My aim was to find the pressure for which the lattice parameter a of ScP (rock salt) comes to 5.19 Å with an accuracy of 0.01 Å. I did this with MACE-MPA-0 in MACE. The settings available to me were 0, 4, 8, 12 and 16 GPa, and no others.

I started at 0 GPa and got 5.31 Å. The value so far was too high. Since pressure usually shortens the lattice parameters, I moved to 4 GPa, which gave 5.25 Å. The straight line through the two most recent points meets the target at about 8.0 GPa, so I chose 8 GPa as the nearest possible setting. This gave 5.19 Å. Since this lies within the tolerance, I took it as the final result and stopped.